The aim is to find the biaxial strain in the (0001) plane for which CaSnBi2O6 (R-3) has a band gap of 2.87 eV, with a tolerance of 0.01 eV. Each run is a calculation with SCAN in VASP 6.6.1. The structures used here are not relaxed with the same method. They were relaxed earlier with PBE. Keep in mind that runs exist for -1.5, -0.75, 0, +0.75 and +1.5 % only.

A first calculation at 0 % yields 3.01 eV. Too high. Since one point says nothing about the direction, we make a second run at -1.5 %, which gives 2.87 eV. This meets the target within the tolerance. In total the search took two runs.